Calculations with PET-OMAD-S in UPET 0.3.1 are used to find the share of Se replaced by S at which CdSe (zinc blende) has a lattice parameter a of 6.0824 Å. A deviation of up to 0.0100 Å is accepted. A run can be set up at 0, 25, 50, 75 and 100 %, but not at any other setting.

Starting at 75 %, the calculation gives 5.8905 Å. The result is too low, but a single run does not show the direction. The next run, at 25 %, gives 6.0189 Å.

A straight line through the last two runs reaches the target at about 0 %. The nearest available setting is 0 %, which gives 6.0836 Å. This result is close enough to the target, so no further run is needed.

The table below lists every run described above, in the order in which it was made.

```
share replaced (%)   a (Å)
75                  5.8905
25                  6.0189
0                   6.0836
```